## Biaxial strain in the (0001) plane needed for a given Fermi velocity in W2Mo (CdI2 type)

The question here is at which biaxial strain in the (0001) plane the Fermi velocity of W2Mo (CdI2 type) reaches 8.01 ×10⁵ m/s, within 0.02 ×10⁵ m/s. It is answered with PBE calculations in GPAW 26.7.0. Before these calculations, each structure was relaxed with PBEsol. Calculations for this entry are available only at -1.5, -0.75, 0, +0.75 and +1.5 %.

The opening run is made at 0 % and comes out at 7.90 ×10⁵ m/s. That falls short of the target, but one run alone does not reveal the direction to take. A second run at -0.75 % yields 8.01 ×10⁵ m/s. The value is close enough to the target of 8.01 ×10⁵ m/s, which ends the search after two runs.